This search determines which of 12 crystals of space group P-3m1 that contain carbon reaches a transverse speed of sound of 5.204 km/s within 0.080 km/s. The transverse speed of sound is obtained with PET-MAD-S 1.6 in UPET, for one candidate per run. Known values of mean atomic mass for all candidates:

\begin{tabular}{lr}
\hline
candidate & mean atomic mass (u) \\
\hline
Zr6CN5 & 52 \\
Hf6CN5 & 96 \\
Nb3Mo3C2N4 & 54 \\
Zr3C2 & 60 \\
Ti3V3Al2C4 & 33 \\
Hf2TaC3 & 96 \\
Ta3WC2 & 125 \\
Nb4Si2CN & 57 \\
SrHfB2C2 & 52 \\
TaNbC2 & 74 \\
Hf3TiAl2C2 & 83 \\
Ti6CN5 & 31 \\
\hline
\end{tabular}

Selection rule, valid for crystals of space group P-3m1 that contain carbon: a higher mean atomic mass mostly indicates a lower transverse speed of sound, according to earlier results.

For Hf2TaC3, the first crystal calculated, the transverse speed of sound comes out as 3.502 km/s. Below target. Selecting a lower mean atomic mass: Ti3V3Al2C4, mean atomic mass 33 u, result 5.257 km/s. This is the crystal that was looked for. No further candidates are examined.